Our aim was to identify, among 10 crystals that contain bromine, a crystal with a formation energy of −0.580 eV/atom to within 0.060 eV/atom. Each candidate's formation energy was calculated in turn with PBEsol in VASP 6.6.1. Previous calculations provide the volume per atom for all candidates, which are summarised in the table that follows.

```
candidate,structure,volume per atom (Å³)
Na6CdBr8,Fm-3m,27.475
Mg4AsBr3Cl2,P-62m,26.316
Ni2PBr,P-4m2,16.714
Cs2Ba2BrCl5,Cmmm,43.202
AgAuBrCl,P3m1,26.669
MgZnAsBr,R3m,27.117
CdBiS2Br,C2/m,24.314
CrCoBr4,Cmmm,22.357
Ca4SbBr2N,I-4m2,25.917
Cs2Pb2Br5Cl,Fmm2,38.266
```

Within crystals that contain bromine, earlier results show the volume per atom and the formation energy moving in opposite directions for the most part, with a larger volume per atom mostly meaning a lower formation energy, and this informed the order of the search.

For Cs2Ba2BrCl5, the first candidate, the formation energy turned out to be −2.257 eV/atom.

That was lower than wanted, so the search continued with CdBiS2Br, which has a smaller volume per atom at 24.314 Å³. Its result was −0.633 eV/atom.

This is the crystal that was sought, so the search ended here after two runs.